## A search over pressure for the wanted band gap of AsS (C2/c)

The goal is a band gap of 2.3 eV for AsS (C2/c), within 0.1 eV. We look for the pressure that gives it. The runs use r2SCAN0 in VASP. Before these calculations, the crystal structures had been relaxed. The method for that was rev-vdW-DF2. Nothing between the listed points is computed. The available settings are 0, 1.5, 3 and 4.5 GPa.

The first run is at 1.5 GPa. It gives 2.7 eV. The result is too high. We need a second point to see the trend. At 3 GPa we get 2.5 eV. The last two runs define a straight line. That line reaches the target around 4.5 GPa. So we go to 4.5 GPa, which gives 2.3 eV. That result falls inside the tolerance. The search ends here, with three runs in total.